## Searching crystals of space group Pmn2_1 for a crystal with a given maximum zone-centre phonon frequency without LO shift

Target: a maximum zone-centre phonon frequency without LO shift of 347.02 cm⁻¹, within 30.00 cm⁻¹, among 10 crystals of space group Pmn2_1. Each candidate is calculated with PBEsol in the unnamed plane-wave code, one after the other.

The following table lists the volume per atom for each candidate, taken from earlier calculations.

```
candidate  volume per atom (Å³)
TaCrO4                     11.8
CaPbH4                     12.4
B2PN                        8.5
Al2PN                      14.6
SiGeO4                      8.6
In2PN                      19.8
Ga2PN                      15.3
FeAsI                      18.7
AlInP2                     22.7
FeTeSe                     18.1
```

Earlier results for crystals of space group Pmn2_1 show that those with a larger volume per atom mostly have a lower maximum zone-centre phonon frequency without LO shift. The search uses this to choose the next candidate.

First calculated is Al2PN. Its maximum zone-centre phonon frequency without LO shift comes out as 617.88 cm⁻¹. Too high. The next candidate, FeAsI, has a larger volume per atom of 18.7 Å³ and gives 287.33 cm⁻¹. The linear estimate from the last two results is a volume per atom of about 18.0 Å³. The closest remaining candidate is FeTeSe, with 18.1 Å³. It gives 295.62 cm⁻¹. The result is too low, so the next candidate has a smaller volume per atom: Ga2PN, with 15.3 Å³. It gives 566.30 cm⁻¹. The search ends without a match. Based on the results so far and the rule that guided the search, the wanted crystal should have a volume per atom between 15.3 Å³ and 18.1 Å³, but none of the untried candidates falls in this range. The closest result came from FeTeSe, with 295.62 cm⁻¹.